The aim is to identify which of 12 films with (110) faces has a surface energy of 2.546 J/m² within 0.090 J/m². Candidates are calculated one after another with r2SCAN in VASP 6.6.1.

Below, each candidate is listed with its mean nearest-neighbour distance from earlier calculations.

```json
[
  {"candidate": "MgO(110)", "crystal structure": "rock salt", "film": "10.4 Å", "mean nearest-neighbour distance (Å)": 2.0423},
  {"candidate": "LiIn(110)", "crystal structure": "CsCl type", "film": "14.2 Å", "mean nearest-neighbour distance (Å)": 2.9680},
  {"candidate": "SrCl2(110)", "crystal structure": "fluorite", "film": "12.2 Å", "mean nearest-neighbour distance (Å)": 2.9651},
  {"candidate": "ZnO(110)", "crystal structure": "zinc blende", "film": "6.4 Å", "mean nearest-neighbour distance (Å)": 1.9038},
  {"candidate": "YN(110)", "crystal structure": "rock salt", "film": "8.6 Å", "mean nearest-neighbour distance (Å)": 2.3271},
  {"candidate": "BeSe(110)", "crystal structure": "zinc blende", "film": "3.6 Å", "mean nearest-neighbour distance (Å)": 2.1296},
  {"candidate": "ZrCoSb(110)", "crystal structure": "half-Heusler", "film": "6.5 Å", "mean nearest-neighbour distance (Å)": 2.5334},
  {"candidate": "KCl(110)", "crystal structure": "rock salt", "film": "6.6 Å", "mean nearest-neighbour distance (Å)": 3.0983},
  {"candidate": "Sc4InN5(110)", "crystal structure": "I4/mmm", "film": "6.8 Å", "mean nearest-neighbour distance (Å)": 2.2136},
  {"candidate": "InCuTe2(110)", "crystal structure": "I-42d", "film": "6.7 Å", "mean nearest-neighbour distance (Å)": 2.5862},
  {"candidate": "LiBi(110)", "crystal structure": "P4/mmm", "film": "9.4 Å", "mean nearest-neighbour distance (Å)": 3.0155},
  {"candidate": "AlSb(110)", "crystal structure": "zinc blende", "film": "4.4 Å", "mean nearest-neighbour distance (Å)": 2.6147}
]
```

Candidates are selected using a trend found in earlier results for films with (110) faces: those with a larger mean nearest-neighbour distance mostly have a lower surface energy.

1. As the first candidate, InCuTe2(110) is calculated, and its surface energy comes out as 0.344 J/m².
2. The last result falls short of the target. A candidate with a smaller mean nearest-neighbour distance is therefore calculated: MgO(110) (2.0423 Å), which yields 2.519 J/m².

This crystal is therefore accepted as the one looked for, and the search is concluded.